**Locating a desired bulk modulus among crystals that contain iridium**

The aim was to identify which of 10 crystals that contain iridium had a bulk modulus of 116.1 GPa within 4.0 GPa. Candidates were calculated one after the other with r2SCAN in VASP.

The following table lists the candidates together with their formation energy, taken from earlier calculations.

```
candidate    structure  formation energy (eV/atom)
TaIr3       Cu3Au type                     -0.7470
IrO2          I4_1/amd                     -0.6290
Ni3IrSi8         Pm-3m                     -0.4169
IrGe              Pnma                     -0.3536
TiMnIrGe         F-43m                     -0.5223
ZrMnIrGe         F-43m                     -0.3769
HfMnIrGe         F-43m                     -0.4262
SrTiGaIr         F-43m                     -0.1824
IrSi             P2_13                     -0.6004
ThIr2      cubic Laves                     -0.8879
```

Earlier results for crystals that contain iridium showed that those with a higher formation energy mostly had a lower bulk modulus. This trend guided the choice of candidates. First, 224.1 GPa was obtained for HfMnIrGe. As the result was too high, SrTiGaIr followed, with a higher formation energy of -0.1824 eV/atom. It gave 115.5 GPa. This value fell within the tolerance, so the crystal was accepted and the search was concluded.